The aim is to find the biaxial strain in the (001) plane at which BiSb6AsSe12 (Pm) has a strain normal to the plane of -1.1 %, to within 0.1 %. The runs use PBE+D3(BJ) in VASP. Only a fixed set of settings can be run here: -1, -0.5, +0.5 and +1 %.

We start at -0.5 % and get 0.5 %.

So far the result is too high. We know that a crystal that is stretched in a plane usually gets thinner across it. That points to +1 %, which gives -1.1 %. Good enough. The search is finished.